For LaLuAl2O6 (Pmma), we look for the biaxial strain in the (010) plane that brings the effective electron mass to 0.718 mₑ, allowing a tolerance of 0.006 mₑ. Each run is a calculation with PBE in VASP 6.6.1. We should keep in mind that runs can only be made at the following settings: -3.6, -2.4, -1.2 and 0 %.

Starting at 0 %, we find 0.831 mₑ. With the first run at one end of the range and its value too high, there is only one direction left to search. -1.2 % comes next and yields 0.794 mₑ. A linear estimate from the last two runs puts the target at roughly -3.7 %. The nearest setting is -3.6 %, which gives 0.718 mₑ. That meets the tolerance, and we can stop after three runs.

In order of execution, the runs discussed so far are summarised below.

| strain (%) | electron mass (mₑ) |
|---|---|
| 0 | 0.831 |
| -1.2 | 0.794 |
| -3.6 | 0.718 |